Tuning the volume per atom of MgCdSiGeO6 (R3) by biaxial strain in the (0001) plane

This search concerned the biaxial strain in the (0001) plane needed for MgCdSiGeO6 (R3) to reach a volume per atom of 10.236 Å³, within 0.040 Å³. The volume per atom was calculated with PET-MAD-S 1.6, using UPET 0.3.1. Runs could be performed only at -3, -1.5, 0, +1.5 and +3 %.

Starting at 0 %, the first result was 10.027 Å³. At this stage the result was too low. It is known that stretching a crystal usually gives it more volume, so the search moved to +1.5 %. There the value was 10.237 Å³.

This met the target within the tolerance, which concluded the search. By interpolation between the runs, the value of exactly 10.236 Å³ would have been obtained at about +1.49 %.